The question addressed is which of 13 crystals of two elements reaches a mean nearest-neighbour distance of 2.1224 Å, within 0.0400 Å. The mean nearest-neighbour distance is obtained candidate by candidate from PBE+rVV10L calculations in VASP 6.6.1.

The following table gives the known mean atomic mass for every candidate.

```
candidate  structure  mean atomic mass (u)
WP           WC type                   107
RhTe2      CdI2 type                   119
LuB2          P6/mmm                    66
MgO        rock salt                    20
CaTe       rock salt                    84
CdS         wurtzite                    72
AuPt         WC type                   196
MoB2          P6/mmm                    39
Pb4As         I4/mmm                   181
AlRu       CsCl type                    64
Nb3Au          Pm-3n                   119
SnSe2      CdI2 type                    92
MgCl2      CdI2 type                    32
```

In earlier results for crystals of two elements, the crystals with a higher mean atomic mass mostly also have a larger mean nearest-neighbour distance. The search makes use of this.

1. The first candidate is AuPt, with a calculated mean nearest-neighbour distance of 2.8091 Å.
2. As the result exceeds the target, the next candidate should have a lower mean atomic mass. SnSe2, at 92 u, is chosen and yields 2.7436 Å.
3. The value is above the target. A lower mean atomic mass is therefore sought, and MgO (20 u) is calculated next, giving 2.1167 Å.

The search among the crystals is therefore complete, with this crystal meeting the target of 2.1224 Å.